Thickness of a film with (11-20) faces as a handle on the minimum direct gap of Ca2PI (R-3m)

At which thickness of a film with (11-20) faces does the minimum direct gap of Ca2PI (R-3m) reach 1.73 eV, to within 0.02 eV? We answer this with r2SCAN calculations in VASP. Keep in mind that runs can be done only at 4.3, 8.6, 12.9 and 17.2 Å.

We start at 8.6 Å and obtain 1.89 eV. Too high so far, and with one point the direction is unknown. The run at 4.3 Å gives 2.06 eV. This step went in the wrong direction, so the next run is at 12.9 Å, on the other side. The result is 1.83 eV. We are closer, but not there yet. Going further, to 17.2 Å, gives 1.74 eV. The result lies within the tolerance, and the search is done after four runs.